The density of CoNi2S4 (spinel) is to be brought to 4.980 g/cm³, within 0.010 g/cm³, by adjusting the biaxial strain in the (100) plane. Each run is a PBE calculation in GPAW 26.7.0. The available runs are limited to the settings -2, -1, 0, +1 and +2 %.

At 0 %, the starting point, the result is 4.877 g/cm³. It is known that stretching a crystal usually lowers its density. With the current value too low, the appropriate next setting is therefore -2 %, giving 4.978 g/cm³. The result meets the target within the tolerance, and the search stops here, after two runs.